## The band gap of Cs2TlBiBr6 (Fm-3m) as a function of biaxial strain in the (001) plane: locating a target value

The question is at which biaxial strain in the (001) plane the band gap of Cs2TlBiBr6 (Fm-3m) reaches 1.536 eV, within 0.020 eV. We answer it with PBE calculations in GPAW 26.7.0. Keep in mind that calculations are possible at -2.4, -1.6, -0.8 and 0 % and at no other settings.

We start at 0 % and obtain 1.697 eV. The first run used a setting at one end of the available range, and its result came out too high. Only settings on one side are left to try, so the next run uses −1.6 %. It gives 1.498 eV. The target lies between the results at −1.6 % and 0 %, so we try −0.8 %, which lies between them. It gives 1.601 eV. The target of 1.536 eV is enclosed by the results for −1.6 % and −0.8 %, two neighbouring settings, but the tolerance is met by neither. The nearer result belongs to −1.6 % and is 1.498 eV. If one joins the two results by a straight line, it crosses the target at about −1.30 %.